We calculate the work function of 15 films that contain nickel one after the other with r2SCAN in the unnamed plane-wave code, until a value lies within 0.06 eV of 4.03 eV. Earlier calculations give the mean nearest-neighbour distance of each candidate, listed below.

```
candidate             crystal structure                     film  mean nearest-neighbour distance (Å)
Ba3Ni3Cl4F14(11-20)                   –  11 Å, Cl at the surface                               2.0208
Al3Ni2(11-20)                     P-3m1                    4.0 Å                               2.3997
NiPtSiGe(010)                         –  12 Å, Pt at the surface                               2.3502
VNi2(100)                          Immm                    5.0 Å                               2.3921
Al3NiRu(100)                       I4mm                   10.7 Å                               2.4700
NiSi(001)                         P2_13                   11.3 Å                               2.3074
TiNi8Si2Ge(010)                       –  10 Å, Ti at the surface                               2.3038
Co3Ni5Pt2Si20(11-20)                  –   9 Å, Pt at the surface                               2.3079
NiAuSn8(010)                       C222                   17.5 Å                               2.7012
VNi3(100)                        I4/mmm                    3.5 Å                               2.3432
Th3HfNi4(100)                         –  14 Å, Hf at the surface                               2.6892
NiCu2(110)                     fluorite                   11.3 Å                               2.3304
FeNi(001)                          Pmma                    4.3 Å                               2.4042
AlNi(11-20)                        R-3m                    5.5 Å                               2.4101
NiAs(11-20)                   NiAs type                    3.6 Å                               2.3056
```

For films that contain nickel, earlier results indicate that the work function is mostly smaller where the mean nearest-neighbour distance is larger. The choice of candidates follows this trend.

1. Candidate 1, FeNi(001), yields 4.68 eV.
2. To bring the value down, Al3NiRu(100) is chosen for its larger mean nearest-neighbour distance of 2.4700 Å. It yields 4.05 eV.

This value matches the target of 4.03 eV within the tolerance, so the search ends with this crystal.